Finding the share of Si replaced by Sn that gives Si2GeN4 (I-42d) the wanted lattice parameter a

We want to find the share of Si replaced by Sn that brings the lattice parameter a of Si2GeN4 (I-42d) to 6.6621 Å, within 0.0400 Å. The lattice parameter a is calculated with LDA, using CP2K. Only the settings 0, 25, 50, 75 and 100 % can be used for the calculations.

At 75 %, the first calculation gives 7.0737 Å. This is too high, and one run alone does not show which way to go, so a second run is made at 50 %. It gives 6.8231 Å. A straight line through the last two runs reaches the target at about 34 %. The nearest available setting is 25 %, which gives 6.6634 Å. That result is close enough to 6.6621 Å, and the search stops.